**Crystals that contain boron: finding a crystal by its density of states near the Fermi level**

We have 10 crystals that contain boron. We want one whose density of states near the Fermi level is 0.15 states/eV per atom, give or take 0.02 states/eV per atom. Candidates are calculated one by one with SCAN in GPAW.

We start from the mean atomic mass, which is known for all candidates:

\begin{tabular}{lr}
\hline
candidate & mean atomic mass (u) \\
\hline
B4AsN3 (P3m1) & 20.0 \\
TaB2 (P6/mmm) & 67.5 \\
YRh3B (Pm-3m) & 81.7 \\
Zn3Ge3B2C2 (P-6m2) & 46.0 \\
VB2 (P6/mmm) & 24.2 \\
ZrB2 (P6/mmm) & 37.6 \\
YPt3B (Pm-3m) & 137.0 \\
HfB2 (P6/mmm) & 66.7 \\
YAg3B (Pm-3m) & 84.7 \\
YB6 (Pm-3m) & 22.0 \\
\hline
\end{tabular}

For crystals that contain boron, earlier results link mean atomic mass and density of states near the Fermi level. Where the mean atomic mass is higher, the density of states near the Fermi level is mostly higher too. That steers the search.

Our first choice is TaB2. The calculation gives 0.32 states/eV per atom.

That is too high. So we pick a crystal with a lower mean atomic mass: VB2, whose mean atomic mass is 24.2 u. It gives 0.39 states/eV per atom.

The result for VB2 moved away from the target, against the rule of thumb. So the mean atomic mass is not all that counts. We carry on. A lower mean atomic mass should bring the value down. So we try B4AsN3, at 20.0 u. The result is 0.16 states/eV per atom.

That is the crystal we wanted. It took three runs.